## Biaxial strain in the (001) plane needed to reach a target strain normal to the plane in AlB2PN2 (I-4m2)

At which biaxial strain in the (001) plane does the strain normal to the plane of AlB2PN2 (I-4m2) reach 0.672 %, within 0.200 %? This is answered here by calculations with PET-MAD-S 1.6 in UPET 0.3.1. The runs were limited to -2.4, -1.2, +1.2 and +2.4 %, and any answer has to be chosen from among these settings.

Run one is made at +2.4 %. It gives -1.547 %. The value so far is too low. Since a crystal that is stretched in a plane usually gets thinner across it, the next setting to try is +1.2 %, which gives -0.775 %.

The last two results, joined by a straight line, reach the target at about -1.0 %. Taking the nearest available setting, -1.2 %, gives 0.779 %. That result is close enough to the target of 0.672 %, and no further runs are needed.

The complete set of runs described here is given in the table that follows, in chronological order.

| strain (%) | normal strain (%) |
|---|---|
| 2.4 | -1.547 |
| 1.2 | -0.775 |
| -1.2 | 0.779 |